Search over thickness of a film with (001) faces for a target electron affinity in CaSO4 (Cmcm)

We look for the thickness of a film with (001) faces that gives CaSO4 (Cmcm) an electron affinity of 1.889 eV, to within 0.010 eV, using LDA in Quantum ESPRESSO. We take structures that were relaxed beforehand with r2SCAN, not with the method of these calculations. The only settings we can calculate are 3.5, 7, 10.5 and 14 Å.

We start at 3.5 Å and get 2.287 eV. At the extreme setting tried first, the value is too high, so only one direction is open. The next run takes 7 Å and returns 1.962 eV. The trend is right but the step too small. We push on to 10.5 Å and obtain 1.895 eV. That is within the tolerance. The search takes three runs in total.

All runs so far appear here in order:

```
thickness (Å)  electron affinity (eV)
3.5                             2.287
7                               1.962
10.5                            1.895
```